The aim of this numerical experiment is to find the pressure at which the volume per atom of In3Ni2Cu3Pd4 (P3m1) reaches 13.912 Å³, within 0.040 Å³, using PBEsol calculations in VASP. Only the settings 0, 3, 6 and 9 GPa are admissible in the runs, which means that the search proceeds over these values alone.

Starting at 0 GPa, we obtain 14.408 Å³. As the current result is too high and pressure lowers the volume per atom, the search continues on the side this indicates, with 3 GPa. That run gives 14.149 Å³. From a straight line through the last two points, the target should lie at about 5.7 GPa. The closest setting that can be used is 6 GPa, which yields 13.916 Å³. That is close enough to the target, so the search stops at this point, having taken three runs.